The question taken up next concerns MoN2 (P6_3/mmc): which strain along [1-100] under uniaxial stress gives it a band gap of 1.36 eV, to within 0.01 eV? It is settled by calculations with RS-DDH in VASP 6.6.1. For the structures themselves, a prior relaxation with r2SCAN was used. Calculations are available at 0, +0.8, +1.6 and +2.4 % and at no other settings.

Starting at +0.8 % gives a value of 1.40 eV. With only one value, and that one above the target, the direction of the next step is not yet known. A run at +2.4 % is therefore added, giving 1.32 eV. The linear estimate from the last two runs is about +1.60 %, and the nearest available setting, +1.6 %, yields 1.36 eV. That is close enough to the target of 1.36 eV, so no further run is needed.